**Finding the biaxial strain in its plane that gives TiSnSe4 (single layer) the wanted film height**

Here we search for the biaxial strain in its plane at which the film height of TiSnSe4 (single layer) equals 3.10 Å to within 0.01 Å, using LDA in CP2K. The workflow supports runs at -1.5, -0.75, 0, +0.75 and +1.5 % and at no other settings.

We start at 0 %, which gives 3.13 Å. The result is too high, and with just one run the direction is unclear. We therefore try −0.75 %, which gives 3.15 Å.

This went in the wrong direction, so we switch to +0.75 % on the other side, which gives 3.10 Å. This is close enough to the target of 3.10 Å, and the search ends after three runs.